## Matching a target elastic constant C11 within crystals that contain selenium

To find which of 16 crystals that contain selenium has an elastic constant C11 of 106 GPa within 3 GPa, candidates are calculated one at a time with PBEsol in the unnamed plane-wave code.

The following values of volume per atom come from earlier calculations on the candidates.

```json
[
  {"candidate": "Ag2HgSnSe4", "structure": "I-42m", "volume per atom (Å³)": 27.3},
  {"candidate": "GaCuSiSe4", "structure": "I-4", "volume per atom (Å³)": 22.6},
  {"candidate": "Mg2Zn2Te3Se", "structure": "R3m", "volume per atom (Å³)": 29.0},
  {"candidate": "LaAgSeO", "structure": "P3m1", "volume per atom (Å³)": 22.8},
  {"candidate": "MgPbSeS", "structure": "P4/mmm", "volume per atom (Å³)": 23.8},
  {"candidate": "GeSe", "structure": "R3m", "volume per atom (Å³)": 21.8},
  {"candidate": "Zn3CdSeS3", "structure": "R3m", "volume per atom (Å³)": 21.3},
  {"candidate": "Zn4CdSe2S3", "structure": "R3m", "volume per atom (Å³)": 21.5},
  {"candidate": "MgCd3Se2S2", "structure": "P3m1", "volume per atom (Å³)": 25.8},
  {"candidate": "TlAgSe2", "structure": "I-42d", "volume per atom (Å³)": 28.4},
  {"candidate": "Ca6SeS5", "structure": "P-62m", "volume per atom (Å³)": 23.2},
  {"candidate": "Ge8Te4SeS3", "structure": "R-3m", "volume per atom (Å³)": 22.6},
  {"candidate": "Mg8TeSe4S3", "structure": "R-3m", "volume per atom (Å³)": 19.9},
  {"candidate": "Ni3SeO6", "structure": "R3", "volume per atom (Å³)": 9.6},
  {"candidate": "Be4CdSe2S3", "structure": "R3m", "volume per atom (Å³)": 17.1},
  {"candidate": "Pb3TeSeS", "structure": "P3m1", "volume per atom (Å³)": 29.0}
]
```

Earlier results for crystals that contain selenium show that those with a larger volume per atom mostly have a lower elastic constant C11. This guides the choice of the next candidate.

Starting with Ni3SeO6, the elastic constant C11 comes out at 329 GPa. To bring the value down, a crystal with a larger volume per atom is chosen: Ag2HgSnSe4, at 27.3 Å³. It gives 63 GPa. A straight line through the last two results puts the target at a volume per atom of about 24.4 Å³. Among the crystals left, MgPbSeS comes nearest, at 23.8 Å³, and gives 102 GPa. On a straight line through the two latest results, the target corresponds to a volume per atom near 23.4 Å³. Next is Ca6SeS5, the closest of those left at 23.2 Å³. It gives 104 GPa. Since the value is within the tolerance, this crystal is the answer, and no further crystals need to be checked.